We look for the share of I replaced by Br that gives BiSeI (Pnma) a mean nearest-neighbour distance of 2.9372 Å, to within 0.0020 Å, using rev-vdW-DF2 in CP2K 2026.2. We can run the calculations only at 0, 25, 50 and 75 %.

We start at 75 % and get 2.9133 Å. The first run sits at an end of the available settings and comes out too low. That leaves settings on one side only. Next is 50 %, which gives 2.9234 Å. Drawing a straight line through the last two points puts the target near 16 %. At 25 %, the nearest option, we obtain 2.9382 Å. That is within the tolerance. The search takes three runs in total.